At which biaxial strain in its plane does the ionisation energy of Bi2Te3 (single layer) come to 5.44 eV, within 0.01 eV? Calculations with PBEsol in GPAW answer the question. The data set contains runs at -1, -0.5, 0, +0.5 and +1 % only.

Starting at 0 %, the calculation gives 5.39 eV. The value lies below the target. A single run cannot tell the direction, so we try −1 % next and obtain 5.30 eV. Drawing a straight line through the last two results, we expect the target at about +0.56 %. The run at +0.5 %, the nearest option, yields 5.41 eV. From a linear estimate through the last two points, the target lies near +0.91 %. We take +1 %, the nearest setting, and get 5.44 eV. The result is close enough to the target, and no further run is needed.